Which of 16 crystals that contain molybdenum has a Young's modulus of 100.2 GPa, to within 20.0 GPa? To answer this, the Young's modulus is calculated for individual candidates in turn, using PET-OMat-S in UPET. The following table summarises the formation energy of the candidates, taken from earlier calculations.

| candidate | structure | formation energy (eV/atom) |
|---|---|---|
| Hf2WMo2C5 | R-3m | -0.33 |
| Cr3Mo3Pb2 | R32 | 0.56 |
| HfNb2Mo3N6 | P-62m | -0.84 |
| NbWMo2 | C2/m | -0.06 |
| CrW3Mo2N6 | R3 | -0.39 |
| WMoSi3Ge | Amm2 | -0.29 |
| Ta2WMoN4 | Amm2 | -0.78 |
| W2MoSi4Ge2 | C2 | -0.16 |
| ScMoC2 | P6_3/mmc | -0.47 |
| Zr2NbMoB8 | Pmmm | -0.74 |
| Cr2W3MoN6 | R3 | -0.40 |
| AlCo6Mo | P4/mmm | -0.13 |
| Ta2Nb2WMoC3N3 | Cm | -0.59 |
| AlMo2B2 | Cmmm | -0.46 |
| TiAl4Ag2Mo | P4/mmm | -0.01 |
| Ru5Mo3 | R32 | 0.13 |

Previous results for crystals that contain molybdenum suggest that a higher formation energy is mostly accompanied by a lower Young's modulus. The next candidate is chosen on this basis. Starting with Cr2W3MoN6, the calculation yields a Young's modulus of 547.5 GPa. Since the result exceeds the target, the next candidate should have a higher formation energy. This is Cr3Mo3Pb2 (0.56 eV/atom), which gives 107.1 GPa. This crystal meets the target of 100.2 GPa within the tolerance and is the one sought.